The search is among 14 crystals that contain cadmium. The target is a band gap of 1.26 eV, within 0.05 eV. Calculations are made singly, with MS2 in VASP 6.6.1. Relaxation of the structures was done beforehand, with PBEsol.

The table below gives the known mean atomic mass of every candidate.

```
candidate      structure  mean atomic mass (u)
Cd6AsP3             R-3m                    84
MgZn2CdTe4          P3m1                    97
CdRe6GeC2         P4/mmm                   133
CdTe4S            Pmn2_1                   109
CdFe2O4         I4_1/amd                    41
Cd4Se3S            P-43m                    90
Zn4CdAu2Pt          R-3m                   120
MgCdCu4Si2Se8         Pm                    67
Cd3SbP              Pmm2                    98
SrCaCd4Sb4         P-3m1                   106
CdSe4S            Pmn2_1                    77
ZnCd4Se5              Cm                    91
TiVCd3Cu3           P4mm                    78
Cd2SeS             P-4m2                    84
```

Earlier results for crystals that contain cadmium show that those with a higher mean atomic mass mostly have a smaller band gap. This is used to guide the choice. For Cd6AsP3, taken first, a band gap of 0.00 eV is found. Too low a value is found. Next comes CdFe2O4, whose mean atomic mass is lower, at 41 u. The result is 1.26 eV. With this crystal, the search is complete after two runs.